Among 10 crystals that contain chlorine, we look for a minimum direct gap of 4.56 eV within 0.20 eV, computing each candidate with G0W0@PBE in ABINIT. Before these calculations, we relax the crystal structures with PBE+D3(BJ).

The candidates and their known mean atomic mass are:

| candidate | structure | mean atomic mass (u) |
|---|---|---|
| InCuCl4 | P2/m | 53.36 |
| TiZnCl2O2 | Pmm2 | 36.02 |
| MgCl2 | fluorite | 31.74 |
| Na2CuBr2Cl | P3m1 | 50.80 |
| CdCl2 | P4_2/nmc | 61.10 |
| Mg2BrCl3 | P3m1 | 39.14 |
| MgCl2 | CdI2 type | 31.74 |
| CuAsPCl | P3m1 | 51.22 |
| SrHCl | P4/nmm | 41.36 |
| HgICl | P-4m2 | 120.98 |

Among crystals that contain chlorine, a higher mean atomic mass has mostly gone together with a smaller minimum direct gap in earlier results, and the search makes use of this. We begin with HgICl and find 1.51 eV. Since the result is too low, we go to a lower mean atomic mass: CdCl2, at 61.10 u, gives 4.68 eV. The result lies within the tolerance. We take this crystal as the answer and end the search.